Goal: a Debye temperature of 222.96 K ± 10.00 K among 12 crystals that contain niobium. Candidates are calculated one by one (PET-OMat-S, UPET).

Known mean atomic mass of each candidate:

```
candidate    structure  mean atomic mass (u)
HfNb2VN4          P2/m                    59
NbAs            I4_1md                    84
Ta2Nb2C3        I4/mmm                    83
TiTa2Nb2N5       P-6m2                    67
Hf3Nb3SnSb          R3                   132
TiNb4N5           C2/m                    49
NbCrO4            Cmmm                    35
Hf2TaNbC2N2        R3m                    85
HfNb2WN4          P2/m                    76
TaNbMoC2           R3m                    79
TiNbSi3Ge           C2                    50
Ta2NbVSi2         P3m1                    94
```

Among crystals that contain niobium, a higher mean atomic mass has mostly gone with a lower Debye temperature in earlier results, and the choice follows this.

Start with Ta2Nb2C3: 516.67 K. Too high, hence Ta2NbVSi2, with mean atomic mass 94 u, which is higher. It gives 260.98 K. The result is too high. Hf3Nb3SnSb, with the higher mean atomic mass of 132 u, follows and gives 229.56 K. So this crystal is the one sought.